**Data on AlGa2InO6 (Cm): volume per atom versus biaxial strain in the (001) plane**

The search described below seeks the biaxial strain in the (001) plane at which AlGa2InO6 (Cm) has a volume per atom of 11.73 Å³, within 0.03 Å³, with every run done with MACE-MPA-0 in MACE 0.3.16. Runs are available at -1.6, -0.8, 0, +0.8 and +1.6 % and at no other settings, which means the setting in question can only be one of these.

The initial run is made at 0 % and gives 11.59 Å³. It is known that stretching a crystal usually gives it more volume. With the current value too low, this pointed the search toward +0.8 %, and the run there gave 11.72 Å³. This satisfies the tolerance, and the search is complete.